## On the strain along [100] under uniaxial stress at which ScAl2GaN4 (P4mm) attains a prescribed volume per atom

Calculations with UPET 0.3.1, using PET-OMat-S, are employed to determine the strain along [100] under uniaxial stress at which the volume per atom of ScAl2GaN4 (P4mm) equals 9.598 Å³ to within 0.009 Å³. Calculations are, however, available only at -3, -2, -1 and 0 %, so the answer must be drawn from these settings alone.

A first calculation at 0 % produces 9.664 Å³.

It is known that stretching a crystal usually gives it more volume. As the result obtained so far is too high, the search moves accordingly to -1 %, where the value is 9.601 Å³. This agrees with the target of 9.598 Å³ to within the tolerance, and the search ends after two runs.